Which strain along [0001] under uniaxial stress gives MgSiO3 (R-3) the wanted density

I looked for the strain along [0001] under uniaxial stress at which the density of MgSiO3 (R-3) comes to 3.804 g/cm³, within 0.006 g/cm³, using r2SCAN+rVV10 in the unnamed plane-wave code. The setup allows runs at -2, -1, 0, +1 and +2 % and at no other settings.

The first setting is -2 %. The result is 3.883 g/cm³. The value so far is too high. Since stretching a crystal usually lowers its density, the next run was 0 %, which gave 3.828 g/cm³. The linear estimate from the last two runs is about +0.9 %. The closest setting available is +1 %, giving 3.800 g/cm³. This lies within the tolerance of the target, which ends the search.

The runs above, in the order they were done:

| strain (%) | density (g/cm³) |
|---|---|
| -2 | 3.883 |
| 0 | 3.828 |
| 1 | 3.800 |